The question was which of 11 crystals of space group C2/m had a bulk modulus of 55 GPa, within 7 GPa. I calculated the bulk modulus for one candidate at a time with PET-MAD-S 1.6 in UPET 0.3.1. Values of volume per atom for all candidates were available from earlier calculations, as follows:

| candidate | volume per atom (Å³) |
|---|---|
| K4AgAuAs2 | 29.535 |
| HfTiN2 | 10.681 |
| Ti2NbAl9 | 15.673 |
| LaPb2PS6 | 24.058 |
| Zr5HfN6 | 12.079 |
| YSc4N5 | 11.969 |
| W2SiGeO8 | 9.743 |
| Zr2Ti2NbN5 | 10.868 |
| Cd2As2O7 | 13.727 |
| Ta2NbSi6 | 14.385 |
| La5PN4 | 19.647 |

Earlier results for crystals of space group C2/m showed that those with a larger volume per atom mostly had a lower bulk modulus, so I used that to guide the choice.

1. The first candidate was YSc4N5, and its bulk modulus came out as 179 GPa.
2. Too high, so I moved to a larger volume per atom and tried La5PN4, whose volume per atom is 19.647 Å³. The result was 95 GPa.
3. A linear estimate from the previous two results put the target at a volume per atom near 23.303 Å³. Next was LaPb2PS6, whose volume per atom of 24.058 Å³ was the closest left, and it came out at 52 GPa.

The result was within the tolerance, so the search among the crystals ended here after three runs.